Searching crystals of space group R-3 for a given longitudinal speed of sound

Problem: 9 crystals of space group R-3 are candidates for a longitudinal speed of sound of 3.588 km/s, within 0.100 km/s. We calculate them one by one with PET-OMAD-S in UPET.

From earlier calculations, the candidates have the following values of mean nearest-neighbour distance.

| candidate | mean nearest-neighbour distance (Å) |
|---|---|
| AlInS3 | 2.43 |
| CdSnF6 | 2.01 |
| ZrCdO3 | 2.08 |
| LiTaO3 | 1.96 |
| Pd2PtTe6 | 2.71 |
| KSbO3 | 2.13 |
| CaSnB2O6 | 1.55 |
| CaMgC2O6 | 1.48 |
| MgSiO3 | 1.82 |

Earlier results for crystals of space group R-3 show mean nearest-neighbour distance and longitudinal speed of sound mostly moving in opposite directions: a larger mean nearest-neighbour distance, a lower longitudinal speed of sound. The next candidate is chosen accordingly.

The first candidate is MgSiO3, with a longitudinal speed of sound of 9.815 km/s. To bring the value down, we choose a larger mean nearest-neighbour distance. Pd2PtTe6 has 2.71 Å and gives 3.602 km/s. The search ends here: this crystal is the one sought, after two runs.